Choosing the pressure for a wanted mean nearest-neighbour distance of Fe8Co7Ni (P4/mmm)

The mean nearest-neighbour distance of Fe8Co7Ni (P4/mmm) should come to 2.425 Å, within 0.002 Å. Runs with PBE in VASP search for the pressure that gives it. Settings are limited to 0, 3, 6 and 9 GPa.

At 0 GPa, the first run gives 2.461 Å. Because pressure usually brings the atoms closer together, a value that is too high points to 6 GPa as the next setting. It gives 2.437 Å.

The linear estimate from the last two runs is about 9.0 GPa, so the next run is at 9 GPa, the nearest setting: 2.426 Å. This meets the target of 2.425 Å within tolerance, and no further runs are needed.

The table lists every run from this page in the order it was made.

```
pressure (GPa)	mean nearest-neighbour distance (Å)
0	2.461
6	2.437
9	2.426
```